**The volume per atom of CuAuSnBi (P3m1) as a function of biaxial strain in the (11-20) plane: search for the target value**

The biaxial strain in the (11-20) plane at which the volume per atom of CuAuSnBi (P3m1) reaches 22.02 Å³ within 0.03 Å³ is sought. It is determined by r2SCAN calculations with the unnamed plane-wave code. Results can be obtained at -2, -1, 0, +1 and +2 % and at no intermediate or additional settings.

Starting at 0 %, the result is 22.21 Å³. It is known that stretching a crystal usually gives it more volume. With the current value too high, -1 % was therefore chosen next, and 22.03 Å³ was obtained. Since the target is reached within the tolerance, the search is complete.